We search for the share of S replaced by Se that brings the lattice parameter b of Zn7HgS8 (Pm) to 4.056 Å. The tolerance is 0.010 Å. All runs use PBE in VASP. Calculations can be done for 0, 12.5, 50, 87.5 and 100 % and for no other setting.

The first run, at 0 %, gives 3.885 Å.
The first run at an extreme setting gave a value that was too low. This leaves settings on one side only. We therefore try 50 %. The result is 3.992 Å.
A straight line through the two latest points suggests 80 %. Running at 87.5 %, as close as the settings allow, gives 4.062 Å.
This is within the tolerance of the target, 4.056 Å. The search ends here, after three runs.